The question addressed is at which share of Sr replaced by Ba the Debye temperature of SrO (rock salt) reaches 323 K, within 7 K. This is answered by PBEsol calculations in VASP. Runs are possible at 0, 25, 50, 75 and 100 % and at no other settings.

A first run was made at 0 %, giving 441 K. Since the first run, at an extreme setting, gave a value that was too high, the settings on one side only are left. The next run is made with 25 %, giving 393 K.

Drawing a straight line through the last two results gives about 61 % for the target. At 50 %, the nearest setting available, 355 K was found. A straight line through the last two runs reaches the target at about 71 %. The nearest available setting, 75 %, was run next and gave 324 K. As the target is reached within the tolerance, the search is stopped. Four runs were made in all.